Calculations with PBEsol in VASP 6.6.1 are used to search 13 crystals of space group Pm for one whose effective electron mass comes to 0.682 mₑ, allowing a deviation of 0.040 mₑ, with one candidate calculated at a time. Earlier calculations have already provided the band gap for every candidate, and these values are collected below.

```
candidate,band gap (eV)
CdSiH2O4,2.220
Zn5HgS6,1.279
Al2GaInSe6,0.764
Ge2SeSO6,2.586
Ca2ZrSnO6,2.628
Na8Tl2Br2Cl7F,3.085
MgZn3Te4,1.256
TaNbP2O8,1.659
Mg2ZnCdSO3,0.690
Mg2Cd2TeSeS2,0.848
K2La2SiC3O12,3.290
CdPbSe2O6,2.841
Cd2Ag4GeSnS8,0.362
```

Among crystals of space group Pm, a larger band gap has mostly gone together with a larger effective electron mass in earlier results, which provides a guide for the search.

The first candidate is CdPbSe2O6, and its effective electron mass is calculated to be 1.134 mₑ. Because the value exceeds the target, CdSiH2O4 is tried next, since its band gap of 2.220 eV is smaller. It returns 0.331 mₑ. The last two results, joined by a straight line, point to a band gap of about 2.491 eV. The search therefore continues with Ge2SeSO6, whose band gap of 2.586 eV is the closest among those left, and obtains 0.667 mₑ. It follows that this is the crystal being looked for, found after three runs.